**TiSi2 (Fddd): pressure for a specified mean nearest-neighbour distance**

Task: find the pressure at which the mean nearest-neighbour distance of TiSi2 (Fddd) reaches 2.533 Å, within 0.001 Å. Calculations with PBE in VASP 6.6.1 answer this. Calculations can be set up at 0, 2, 4 and 6 GPa and at no other settings.

At 0 GPa, the result is 2.543 Å. The current value is too high, and pressure usually brings the atoms closer together. The search therefore moves to 2 GPa. The result there is 2.533 Å. The result lies within the tolerance, and no further runs are needed.